For 10 antimony-doped crystals I look for a substitution energy of 2.891 eV, allowing 0.300 eV. The substitution energy is calculated in the unnamed code with PBE, one candidate after another.

Earlier calculations give the following values of change in volume per atom for the candidates.

```
candidate     crystal structure                      defect  change in volume (%)
BaZrO3                   I4/mcm  Sb-doped, cell of 30 atoms                 0.623
HfTiPb2O6                  P4mm  Sb-doped, cell of 40 atoms                 0.290
Pb6Te2SeS3                 P2/m  Sb-doped, cell of 24 atoms                −0.120
Zn2Cd2SiGeS8               C2/m  Sb-doped, cell of 56 atoms                 1.220
Si3Ge3N8                     Cc  Sb-doped, cell of 28 atoms                 3.498
Al2Ga2AsPN2                  P2  Sb-doped, cell of 32 atoms                 2.466
TiSi                       Pnma  Sb-doped, cell of 32 atoms                 2.254
CoNi3Si8                   Pmmm  Sb-doped, cell of 24 atoms                 4.569
SiSn                       Pmma  Sb-doped, cell of 32 atoms                 0.305
Mg3Zn2O5                   R-3m  Sb-doped, cell of 40 atoms                 5.361
```

Among antimony-doped crystals, a larger change in volume per atom has mostly gone with a higher substitution energy in earlier results. I let this guide which candidate to try.

For Sb-doped SiSn, the first candidate, the result is 0.411 eV.

That is too low, so I turn to a crystal with a larger change in volume per atom: Sb-doped TiSi, whose change in volume per atom is 2.254 %. It gives 1.912 eV.

A straight line through the last two results puts the target at a change in volume per atom of about 3.525 %. Of the candidates left, Sb-doped Si3Ge3N8 comes nearest with 3.498 %, and it gives 3.324 eV.

On a straight line through the last two results the target lies at a change in volume per atom of about 3.117 %, so I go to Sb-doped Al2Ga2AsPN2, which comes nearest among the rest at 2.466 %. It yields 2.021 eV.

After four runs, I have not found a suitable crystal. The results and the search rule place the change in volume per atom of the wanted crystal between 2.466 % and 3.498 %, and no candidate left untried lies in that interval. The nearest value I obtained was 3.324 eV, for Sb-doped Si3Ge3N8.